Problem: at which strain along [0001] under uniaxial stress does the density of ZnO (wurtzite) reach 5.473 g/cm³, within 0.004 g/cm³? I answer this with PBE calculations in VASP. Runs are only possible at -2, -1, 0, +1 and +2 %.

The first run, at 0 %, gives 5.444 g/cm³. -2 % is the next setting I try, because the value is too low and stretching a crystal usually lowers its density. It yields 5.485 g/cm³. I draw a straight line through the last two results. It meets the target near -1.4 %, so I run at -1 %, the closest setting, and get 5.464 g/cm³. The results for -2 % and -1 % lie on either side of the target of 5.473 g/cm³, and there is no setting between them. Neither is within the tolerance. The closer one is -1 %, with 5.464 g/cm³. By linear interpolation the target corresponds to about -1.4 %.